# Search for the biaxial strain in the (0001) plane that gives SrHfZn6Ge3 (P-6) the wanted mean nearest-neighbour distance

At which biaxial strain in the (0001) plane does the mean nearest-neighbour distance of SrHfZn6Ge3 (P-6) reach 2.671 Å, within 0.002 Å? This was determined with PET-OMat-S calculations in UPET 0.3.1. Only the settings -0.8, 0, +0.8 and +1.6 % were accessible in the calculations.

The first run, at 0 %, gives 2.659 Å.

So far the result is too low, and stretching a crystal usually moves its atoms apart. The search therefore moves to +0.8 %, where the value is 2.671 Å. That is close enough to 2.671 Å, and the search concludes after two runs.